This search looks among 11 sheets that contain iodine for one with an energy above the bulk of 0.364 J/m², within 0.007 J/m². Candidates are calculated one by one with PET-OMat-S+D3(BJ) in UPET.

Earlier calculations give the mean nearest-neighbour distance of each candidate. The table lists these values.

```
candidate           form  mean nearest-neighbour distance (Å)
MgPb3I8         2 layers                               3.1055
CuAgI2      single layer                               2.7093
Bi2I5Br         2 layers                               3.0193
AsI3            2 layers                               2.8630
As4P3I3     single layer                               2.5564
CdI2            4 layers                               3.0022
HfIN        single layer                               2.4417
BiTeI       single layer                               3.1142
ThTe2I2     single layer                               2.9950
Hg3AsSe3SI      3 layers                               2.5330
LaIO        single layer                               2.7529
```

We choose candidates using a trend in earlier results for sheets that contain iodine. In these, the energy above the bulk is mostly lower when the mean nearest-neighbour distance is larger.

The search begins with ThTe2I2. Its energy above the bulk is 0.287 J/m². Too low. A crystal with a smaller mean nearest-neighbour distance is next. LaIO has 2.7529 Å and gives 0.335 J/m². By a linear estimate, the target needs a mean nearest-neighbour distance of about 2.6066 Å. Among the remaining crystals, As4P3I3 is closest at 2.5564 Å. Its result is 0.373 J/m². This is too high, so the next candidate has a larger mean nearest-neighbour distance: CuAgI2, with 2.7093 Å. It gives 0.362 J/m². This crystal meets the target. The search took four runs.